## Finding a suitable minimum direct gap among crystals of four elements

Which of 11 crystals of four elements has a minimum direct gap of 0.4 eV, within 0.1 eV? The minimum direct gap was calculated for one candidate at a time with r2SCAN+D3(BJ)-ATM in the unnamed plane-wave code.

The table below gives, for each candidate, the mean nearest-neighbour distance obtained in earlier calculations.

```
candidate,mean nearest-neighbour distance (Å)
ZnHg2TeS2 (Imm2),2.4552
K2TaNbO6 (Pm),2.0971
Ga2In2Se3S (P3m1),2.5237
AlGaIn4As6 (Cm),2.5089
WMoSe2S2 (P-6m2),2.4662
GaInAu2O4 (C2/m),2.0351
YScInN3 (Imm2),2.2925
Sr2ZrTiO6 (I4/m),2.1022
HC4BrN (P-1),1.3421
Ga2SiGeO7 (Cm),1.7095
Ga2Tl2Se3S (P3m1),2.5549
```

Earlier results for crystals of four elements show that those with a larger mean nearest-neighbour distance mostly have a smaller minimum direct gap. This tendency guides the choice of the next candidate. The first candidate is YScInN3, whose minimum direct gap comes out as 2.0 eV. As the result exceeds the target, the search moves to a larger mean nearest-neighbour distance. The next candidate, Ga2Tl2Se3S (2.5549 Å), yields 0.5 eV. The result falls within the tolerance, so this crystal is the one that was looked for, and the search ends after two runs.